The task is to bring the density of In2O3 (R-3c) to 7.22 g/cm³, within 0.01 g/cm³, by changing the strain along [1-100] under uniaxial stress. Each run is an r2SCAN calculation in VASP 6.6.1. Only a fixed set of settings can be used. These are -4.5, -3, -1.5 and 0 %.

The first run, at 0 %, gives 7.19 g/cm³.
So far the result is too low. Because stretching a crystal usually lowers its density, the next setting is -3 %. It gives 7.25 g/cm³.
By a straight line through the last two runs, the target lies near -1.5 %. The nearest setting is -1.5 %. It yields 7.22 g/cm³.
This meets the target. The search is over after three runs.